Target: a work function of 4.360 eV (tolerance 0.020 eV) among 9 films that contain indium. I run PBE in VASP on one candidate after another.

I collect the mean nearest-neighbour distance of each candidate from earlier calculations in the table below.

| candidate | crystal structure | film | mean nearest-neighbour distance (Å) |
|---|---|---|---|
| NaIn2(10-11) | P6/mmm | 5.5 Å | 3.1294 |
| Al3InCu(001) | – | 12 Å, In at the surface | 2.6695 |
| AlIn2P3(10-10) | P-3m1 | 9.9 Å | 2.5231 |
| InAu2Pd2Sn3(10-10) | – | 15 Å, In at the surface | 2.7563 |
| Al4In(110) | I4/mmm | 8.5 Å | 2.9088 |
| In2Au3Bi(010) | C2/m | 5.4 Å | 2.9225 |
| MnAlInCu(110) | P4mm | 6.3 Å | 2.6250 |
| Al3InCu2(110) | Fmm2 | 6.6 Å | 2.5676 |
| In2Ag(101) | I4/mcm | 11.2 Å | 2.9232 |

Among films that contain indium, a larger mean nearest-neighbour distance has mostly gone with a smaller work function in earlier results, so I let the mean nearest-neighbour distance guide my choice.

The first crystal I calculate is Al4In(110), with a work function of 4.129 eV. Since the value is too low, I pick InAu2Pd2Sn3(10-10), whose mean nearest-neighbour distance is smaller at 2.7563 Å. Result: 3.909 eV. For InAu2Pd2Sn3(10-10) the value went the wrong way despite its mean nearest-neighbour distance, so the rule of thumb does not hold every time. The search continues. Since the value is too low, I pick AlIn2P3(10-10), whose mean nearest-neighbour distance is smaller at 2.5231 Å. Result: 4.355 eV. This is the crystal sought. Search finished after three runs.